# Locating the strain along [010] under uniaxial stress at which Li8SiGeO8 (Amm2) attains a given band gap

The strain along [010] under uniaxial stress at which the band gap of Li8SiGeO8 (Amm2) attains 4.48 eV, within 0.01 eV, was located by means of PBE calculations in VASP. Runs are available at -0.5, 0, +0.5 and +1 % and at no other settings.

The first run was performed at +0.5 % and gave 4.44 eV. The value is too low, and one point alone does not indicate the direction of the trend. A second run at -0.5 % gave 4.50 eV. A straight line through the last two points reaches the target at about -0.17 %. The nearest available setting is 0 %, which gave 4.47 eV. With this value inside the tolerance, the search was concluded.

A complete record of these runs, given in the order in which they were performed, appears in the table below.

```
strain (%)  band gap (eV)
0.5                  4.44
-0.5                 4.50
0                    4.47
```